Density of Ta2NbW2C5 (R-3m) as a function of biaxial strain in the (0001) plane

At which biaxial strain in the (0001) plane does the density of Ta2NbW2C5 (R-3m) come to 13.72 g/cm³, within 0.04 g/cm³? Calculations with PET-MAD-S 1.6 in UPET 0.3.1 give the answer. Results can be looked up for the settings -3, -1.5, 0, +1.5 and +3 %, but not for any intermediate setting.

At 0 %, the first run gives 13.52 g/cm³. The value so far is too low. Since stretching a crystal usually lowers its density, the next run moves to -1.5 %, which gives 13.72 g/cm³. The result lies within the tolerance, and no further runs are needed.